Goal: a surface energy of 2.428 J/m² (tolerance 0.006 J/m²) for AlCo (CsCl type), by adjusting the thickness of a film with (110) faces. Method: PBEsol in VASP. Only the settings 4, 6, 8 and 10 Å are open to me for calculations.

At 4 Å, the first result was 2.539 J/m². Because the first result was too high at the extreme setting, only one side of the range is left to search. I took 6 Å next and obtained 2.462 J/m². That moved toward the target but fell short. Going further, to 8 Å, gave 2.445 J/m². The last step went the right way but not far enough, so I ran 10 Å next. It gave 2.425 J/m². The result lies within the tolerance of the target, so no further runs are needed.